This search looks for the biaxial strain in the (001) plane that brings the minimum direct gap of MgO (rock salt) to 4.301 eV, within 0.030 eV, using PBEsol in Quantum ESPRESSO. Possible settings: -2.4, -1.2, 0, +1.2 and +2.4 % only.

First run at 0 % gives 4.634 eV. The result lies above the target, so a second run at +1.2 % is needed to find the direction. It gives 4.460 eV. Following a straight line through the last two runs, about +2.3 % should hit the target. At +2.4 %, the nearest setting available, the result is 4.284 eV. Close enough to 4.301 eV, and the search stops here.

The runs, in the sequence they were carried out:

```
strain (%)  minimum direct gap (eV)
0                             4.634
1.2                           4.460
2.4                           4.284
```